For LiPb2BiO6 (R3), we searched for the biaxial strain in the (0001) plane that brings the volume per atom to 13.816 Å³, allowing a deviation of 0.010 Å³, using PBEsol as implemented in VASP 6.6.1. Runs are available at -1.5, -1, -0.5 and 0 % and at no other settings.

Beginning at 0 %, we find 13.966 Å³. The value so far is too high. Since stretching a crystal usually gives it more volume, the next run moved to -0.5 %, which gave 13.888 Å³. Following a straight line through the two most recent runs, we expect the target around -0.96 %. At -1 %, the nearest available setting, we obtain 13.812 Å³. This meets the target of 13.816 Å³ within the tolerance, which concludes the search.